Al2SeS (R3m): which number of layers gives a band gap of 1.567 eV, to within 0.030 eV? Calculations with PBE+D3(BJ) in VASP 6.6.1 should answer this. Calculations are limited to the settings 1, 2, 3 and 4 layers.

Starting at 1 layer gives 2.071 eV. An end setting was used first and its value is too high. Only one side is left to search, and 2 layers comes next, with 1.728 eV. Not there yet, though the trend is right. The run at 3 layers gives 1.546 eV. This is close enough to 1.567 eV, so the search ends here, after three runs.